**Finding the strain along [001] under uniaxial stress that gives SrSnO3 (cubic perovskite) the wanted transverse strain**

Using PET-MAD-S 1.6+D3(BJ) in UPET 0.3.1, we look for the strain along [001] under uniaxial stress at which SrSnO3 (cubic perovskite) reaches a transverse strain of −0.36 %, allowing 0.04 % either way. Only a fixed set of settings is available for runs, namely -2, -1, +1 and +2 %.

The first result, at −2 %, is 0.41 %.

Running −1 % next gives 0.20 %. The choice of side comes from the fact that a crystal that is stretched in one direction usually shrinks across it, and the value before it was too high.

From a straight line through the last two points, the target should be at roughly +1.7 %. At +2 %, the nearest setting, we get −0.38 %.

That lands within the tolerance, so we are done after three runs.